I wanted to find the thickness of a film with (001) faces at which SiO2 (rutile) has an ionisation energy of 6.939 eV (tolerance 0.020 eV), so I ran VASP with r2SCAN at several settings. I can't choose the setting freely. The runs can be done at 4, 6.7, 9.4 and 12.1 Å and at no other values.

Starting at 6.7 Å, I got a value of 7.157 eV. Since the value was too high and one run says nothing about the direction, I checked 4 Å too and found 7.258 eV.

The last step went the wrong way, so I tried 9.4 Å on the other side. It gave 7.018 eV. The direction was right but the step too small, so the next run was at 12.1 Å, which gave 6.948 eV. That falls within the tolerance, so I did not need further runs. It took four runs in all.